Share of S replaced by Se as a means to set the lattice parameter a of Cu3AsS4 (P-43m)

At which share of S replaced by Se does the lattice parameter a of Cu3AsS4 (P-43m) come to 5.5243 Å, within 0.0100 Å? This is answered with r2SCAN+D4 in the unnamed plane-wave code. The calculations cover only the settings 0, 25, 50, 75 and 100 %.

At 0 %, the first run gives 5.2357 Å. Too low a result at the end of the range leaves only one direction open. The first run gave such a result. The next run therefore uses 25 %. It yields 5.3089 Å. A straight line through the last two points crosses the target at about 99 %. The run at 100 %, the nearest setting, gives 5.5307 Å. This lies close enough to the target of 5.5243 Å. The search stops after three runs.